Question: at which thickness of a film with (11-20) faces does the mean nearest-neighbour distance of ZnSe (R3m) reach 2.4175 Å, within 0.0010 Å? Answered by calculations with MACE-MPA-0+D3(BJ) in MACE 0.3.16. Runs can be made only at 4, 6, 8 and 10 Å.

First result, at 6 Å, is 2.4085 Å. The result falls short of the target. To find the direction, a second run is made at 4 Å, giving 2.3943 Å.

Going the other way, to 8 Å: 2.4093 Å. The step helped but fell short. Going further, to 10 Å, gives 2.4181 Å. This is close enough to the target, and the search ends here after four runs.